I wanted to find, among 10 crystals that contain tin, one with a Fermi velocity of 5.70 ×10⁵ m/s give or take 0.20 ×10⁵ m/s. Each candidate was calculated in turn with LDA in VASP 6.6.1.

The table below lists the mean nearest-neighbour distance of every candidate, as known from earlier calculations.

| candidate | structure | mean nearest-neighbour distance (Å) |
|---|---|---|
| NiAuPdSn | P3m1 | 2.4849 |
| SiSnSb2 | R3m | 2.6450 |
| Ni2CuSn | Heusler | 2.5299 |
| SnPbSb2 | P-6m2 | 2.9720 |
| SnTe2 | CdI2 type | 3.0152 |
| SiSnAs2 | P3m1 | 2.5075 |
| AgAuSn2 | P-3m1 | 2.7755 |
| SnPbP2 | P-6m2 | 2.6980 |
| LiAuSn2 | P-3m1 | 2.6968 |
| RhSn | NiAs type | 2.6455 |

In earlier results for crystals that contain tin, the ones with a larger mean nearest-neighbour distance mostly had a higher Fermi velocity, which is what I used here. The first run, on SnPbSb2, gives 6.78 ×10⁵ m/s. Since the value is too high, the next choice is AgAuSn2, whose mean nearest-neighbour distance is smaller at 2.7755 Å. The result is 10.86 ×10⁵ m/s. That result for AgAuSn2 goes against the trend, so the mean nearest-neighbour distance alone doesn't decide it. I continued from this point. With the value too high, the next candidate is NiAuPdSn, with a smaller mean nearest-neighbour distance (2.4849 Å). It yields 4.81 ×10⁵ m/s. A straight line through the last two results puts the target at a mean nearest-neighbour distance of about 2.5276 Å. Of the candidates left, Ni2CuSn comes nearest with 2.5299 Å, and it gives 6.54 ×10⁵ m/s. Linearly, the last two results point to a mean nearest-neighbour distance of about 2.5081 Å. The nearest remaining crystal is SiSnAs2 with 2.5075 Å. It comes out at 5.66 ×10⁵ m/s. This crystal is the one I was searching for.